Calculations with PBE in VASP 6.6.1 were used to establish at which strain along [001] under uniaxial stress the volume per atom of BaNaTiBiO6 (F-43m) comes to 13.696 Å³, with a tolerance of 0.020 Å³. The runs are restricted to the settings -2, -1, 0, +1 and +2 %.

Starting at 0 % gave 13.765 Å³.

Because stretching a crystal usually gives it more volume, a result that is too high indicates on which side the next setting lies. -1 % was therefore run, giving 13.687 Å³. This is within the tolerance of the target, and the search was ended after two runs.